# Selecting among crystals of space group Amm2 by density

Which of 10 crystals of space group Amm2 has a density of 7.377 g/cm³, within 0.200 g/cm³? To answer this, the candidates are calculated one at a time with PET-OMat-S in UPET 0.3.1.

For each candidate, the known mean atomic mass is listed below.

| candidate | mean atomic mass (u) |
|---|---|
| Ni3Cu3Sn2 | 75.52 |
| ZrHfTiAlN | 71.71 |
| CdSnSb2 | 118.66 |
| Ba3Mg2Hf3Bi10 | 171.44 |
| Ti2TaNi3Ge3 | 74.52 |
| NaNbO3 | 32.78 |
| Co5RhMo2 | 73.68 |
| Hg4SeS3 | 122.19 |
| MgCd3S4 | 61.22 |
| MnFePd3Pt3 | 126.91 |

For crystals of space group Amm2, a higher mean atomic mass mostly goes with a higher density. The search uses this as a guide.

First, MgCd3S4 is calculated. The result is 4.009 g/cm³.

This lies below the target. A crystal with a higher mean atomic mass is tried next: CdSnSb2, at 118.66 u. The result is 5.396 g/cm³.

This is too low. So the next candidate should have a higher mean atomic mass. It is MnFePd3Pt3, with a mean atomic mass of 126.91 u. It gives 14.114 g/cm³.

The result is too high. The next candidate is Hg4SeS3, with a lower mean atomic mass of 122.19 u. It gives 7.268 g/cm³.

So this crystal meets the target of 7.377 g/cm³. The search stops.